### Biaxial strain in the (001) plane as a control parameter for the mean nearest-neighbour distance of La2Ti2O7 (Fd-3m)

The question is at which biaxial strain in the (001) plane the mean nearest-neighbour distance of La2Ti2O7 (Fd-3m) reaches 2.046 Å, within 0.001 Å. We answer it with PBEsol calculations in VASP 6.6.1. In this protocol, the allowed settings are fixed to -1, 0, +1 and +2 %. Intermediate settings cannot be run.

We begin with +2 %, which yields 2.067 Å. Known from physics: stretching a crystal usually moves its atoms apart. With the current value too high, the search moves to +1 % and obtains 2.061 Å. Drawing a straight line through the last two results, we expect the target near -1.5 %. The closest setting we can use is -1 %. It gives 2.046 Å. That is close enough to the target, and no further run is needed.